Which of 12 crystals that contain lead has a volume per atom of 34.5 Å³, within 0.6 Å³? I calculated the volume per atom with rVV10 in the unnamed plane-wave code, one candidate at a time.

For every candidate, the mean atomic mass is already known:

```
candidate     structure  mean atomic mass (u)
TaPb2BiO6          Pmm2                    90
PbSnS2             Amm2                    98
Ge2SnPbSe2S2         Pm                    87
PbSb4Te7          P-3m1                   132
GePb3O4              Cm                    95
CdGePb2O4          I4mm                    83
ZnPbO2             P4mm                    76
CdPbPF           P4/nmm                    92
GePbF4             P2_1                    59
GePb6C5            P3m1                   115
CdPbSe2            P4mm                   119
SnPbTeSe            R3m                   133
```

Earlier results offer a useful hint for crystals that contain lead. Those with a higher mean atomic mass mostly also have a larger volume per atom, so I chose with that in mind. First up is ZnPbO2, with a volume per atom of 16.6 Å³. That is too low, so next comes a crystal with a higher mean atomic mass: PbSb4Te7, with 132 u. It gives 34.4 Å³. This crystal fits the target of 34.5 Å³, and I stopped there after two runs.